# Which of the crystals that contain lead has the wanted effective electron mass

The task is to find, among 9 crystals that contain lead, a crystal with an effective electron mass of 0.24 mₑ, within 0.01 mₑ. We calculate the effective electron mass for one candidate after another, with r2SCAN in VASP 6.6.1.

The following table gives the minimum direct gap for each candidate, as obtained in earlier calculations.

| candidate | structure | minimum direct gap (eV) |
|---|---|---|
| MgPb2TeSe2 | P-3m1 | 1.241 |
| PbSe | P6_3/mmc | 1.475 |
| ZnPb3Se2S2 | P3m1 | 1.868 |
| Si4PbC5 | Cm | 1.398 |
| ZrPb2O4 | I4/mmm | 2.267 |
| Sr2HfPbO6 | C2/m | 2.769 |
| MgSn2Pb3Te6 | C2/m | 0.819 |
| ZrIn2PbO6 | R32 | 2.526 |
| Si5PbN8 | R-3m | 1.526 |

To choose among the candidates, we use a trend seen in earlier results for crystals that contain lead: those with a larger minimum direct gap mostly show a larger effective electron mass.

For ZrIn2PbO6, the first crystal we calculate, the effective electron mass is 0.86 mₑ. We are above the target, and a crystal with a smaller minimum direct gap comes next: MgSn2Pb3Te6, at 0.819 eV. Its result is 0.21 mₑ. Since the value is too low, the next candidate should have a larger minimum direct gap. We take MgPb2TeSe2, with 1.241 eV, which gives 0.24 mₑ. This is close enough to the target, so we have found the crystal in question.